Finding the number of layers that gives MoS2 (P6_3/mmc) a chosen ionisation energy

In this search, the setting that changes is the number of layers, and the goal is an ionisation energy of 5.355 eV for MoS2 (P6_3/mmc), within 0.020 eV. All runs use PBEsol in CP2K. Before these calculations, each structure was relaxed with another method, PBE+D3(BJ). It helps to keep in mind that the calculations cover just 1, 2, 3 and 4 layers, and nothing beyond these settings.

The first run, at 4 layers, gives 5.295 eV. The first run already used a setting at one end of the available range, and its result came out too low. That leaves only settings on one side to try, so the next run uses 3 layers. It gives 5.352 eV. This result is within the tolerance, which brings the search to an end.